At which biaxial strain in the (0001) plane does the net spin moment per atom of TaNbCo4 (R-3m) come to 0.18 μB, within 0.01 μB? Calculations with PBEsol in GPAW 26.7.0 give the answer. Keep in mind that runs exist for 0, +1.5, +3 and +4.5 % only.

A first calculation at 0 % yields 0.13 μB. The first run was made at an extreme setting, and the result was below the target. Only one side of the range is left to try. With +1.5 % the value is 0.18 μB. With this result the target of 0.18 μB is met, and the search ends.